### Search over biaxial strain in the (0001) plane for a target minimum direct gap of Ti4NiPt3Ge4 (R3m)

Calculations with PBEsol in SIESTA are used to find the biaxial strain in the (0001) plane at which the minimum direct gap of Ti4NiPt3Ge4 (R3m) comes to 1.05 eV, within 0.01 eV. Relaxation of the crystal structures was carried out earlier with r2SCAN. Only the settings -1.5, 0, +1.5 and +3 % are available for the runs.

A first run was made at 0 %, giving 1.22 eV. The result is too high. Since one run does not show which way to go, a second run was made at +1.5 %, giving 1.16 eV. Drawing a straight line through the last two results gives about +4.2 % for the target. At +3 %, the nearest setting available, 1.05 eV was found. As the target is reached within the tolerance, the search is stopped. Three runs were made in all.